Which of 13 crystals of space group Pm that contain phosphorus has a shear modulus of 41 GPa, within 2 GPa? The shear modulus is calculated for one candidate at a time with PET-OMAD-S in UPET 0.3.1. Earlier calculations provide the formation energy for every candidate, as shown below.

```
candidate      formation energy (eV/atom)
AlGaIn6P8                          −0.248
Al2In2SbAsP2                       −0.240
Al4GaIn5As6P4                      −0.304
Sc4Ga3PN8                          −1.057
AlGaAsP                            −0.421
Cd3Pd3P2                           −0.276
AlIn5B2P8                          −0.070
AlIn5As3P3                         −0.236
Al2Ga2PN3                          −0.709
Al2In4SbP5                         −0.255
AlIn7Sb3As2P3                      −0.147
Al3SbAs3P                          −0.205
Al2GaBP2N2                         −0.585
```

In earlier results for crystals of space group Pm that contain phosphorus, those with a higher formation energy mostly showed a lower shear modulus. Candidates are chosen with this in mind. Starting with AlGaIn6P8, the result is 33 GPa. To raise the result, AlGaAsP, with a lower formation energy of −0.421 eV/atom, is calculated next: 40 GPa. This crystal is therefore the one sought, and the search ends.